## The biaxial strain in the (0001) plane at which AlIn3As4 (R3m) reaches a target density

The question is which biaxial strain in the (0001) plane gives AlIn3As4 (R3m) a density of 5.283 g/cm³, within 0.009 g/cm³. It is answered by calculations with PET-MAD-S 1.6, carried out in UPET. Calculations are available only at the following settings: -2.4, -1.6, -0.8 and 0 %.

Starting at 0 %, the result is 5.166 g/cm³. It is known that stretching a crystal usually lowers its density. With the current value too low, the next run therefore uses −0.8 % and returns 5.223 g/cm³. The last two runs, joined by a straight line, point to about −1.64 %. The nearest setting that can be used is −1.6 %, giving 5.283 g/cm³. This is within the tolerance, and the search ends after three runs.